Searching crystals that contain manganese for a target net spin moment per atom

We look for a crystal with a net spin moment per atom of 0.930 μB, give or take 0.060 μB, among 15 crystals that contain manganese. The net spin moment per atom is computed for one candidate after another, with PBEsol in SIESTA 5.4.2. The geometries come from an earlier relaxation with PBE. Below is the density of states near the Fermi level of each candidate, as found in earlier calculations.

```
candidate          DOS within 0.2 eV of the Fermi level (states/eV per atom)
Cs2MnCuI6 (P-3m1)                                                      0.540
MnGaFePt (F-43m)                                                       1.052
MnGaCu2Se4 (I-4)                                                       0.342
MnCdTe2 (P-3m1)                                                        0.266
CaMnPb2 (I4/mmm)                                                       0.784
Mn4AlGaB4 (C2/m)                                                       0.580
Mn2AlBi (Pmn2_1)                                                       1.084
TiMn2B6 (R-3m)                                                         0.426
Mn2SbAsO6 (R3m)                                                        0.148
Mn2P (P-62m)                                                           0.901
Mn2Sb (P-62m)                                                          1.018
Mg2VMnO6 (P4/mmm)                                                      0.201
NbMnAs2 (P-3m1)                                                        0.751
Mn2AlAs (P2_1)                                                         0.553
MnFePdPt (Pmmm)                                                        1.013
```

In earlier results for crystals that contain manganese, the ones whose density of states near the Fermi level is higher mostly have a net spin moment per atom that is larger, so the density of states near the Fermi level is a useful guide here. We start with MnGaFePt, which gives a net spin moment per atom of 1.252 μB. Being too high, this points towards a lower density of states near the Fermi level. The candidate Mn2P, with a density of states near the Fermi level of 0.901 states/eV per atom, gives 1.177 μB. The linear estimate from the last two results is a density of states near the Fermi level of about 0.404 states/eV per atom. We take TiMn2B6, at 0.426 states/eV per atom the nearest one left, and get 0.430 μB. A linear estimate based on the last two results gives a density of states near the Fermi level of roughly 0.744 states/eV per atom. Among those left, NbMnAs2 is closest at 0.751 states/eV per atom. Its result is 0.775 μB. Too low a value calls for a higher density of states near the Fermi level. The candidate CaMnPb2, with 0.784 states/eV per atom, is calculated next and gives 0.952 μB. That fits the target of 0.930 μB, so this crystal is the answer.